Our task is to find the strain along [010] under uniaxial stress at which Al3GaAs3P (Cm) has a volume per atom of 22.22 Å³, within 0.01 Å³. Calculations with WC, run in GPAW 26.7.0, will answer it. We can carry out runs at -0.8, 0, +0.8 and +1.6 % and at no other settings.

The first run, at +0.8 %, gives 22.40 Å³.

So far the value is too high. Physics gives a clear hint here: stretching a crystal usually gives it more volume. Following that hint, we move to 0 % and obtain 22.32 Å³.

A straight line through the last two runs reaches the target at about -1.00 %. The nearest setting available is -0.8 %, which gives 22.23 Å³.

This meets the tolerance, and no further runs are needed.